Tuning the maximum zone-centre phonon frequency without LO shift of Zn2TeS (P3m1) by pressure

Target: a maximum zone-centre phonon frequency without LO shift of 293.0 cm⁻¹ (within 0.6 cm⁻¹) for Zn2TeS (P3m1). The pressure is varied and each setting is calculated with PBE in GPAW 26.7.0. The entries for this crystal cover 0, 0.5, 1 and 1.5 GPa and no other settings.

At 0 GPa, the starting point, the result is 282.4 cm⁻¹.

A value below the target at the end of the range leaves only one direction open. The run with 0.5 GPa comes next and gives 286.2 cm⁻¹.

The last two results, joined by a straight line, point to about 1.39 GPa. At 1.5 GPa, the nearest setting, the result is 293.4 cm⁻¹.

With 293.4 cm⁻¹ at 1.5 GPa, the result is within tolerance, and the search ends after three runs.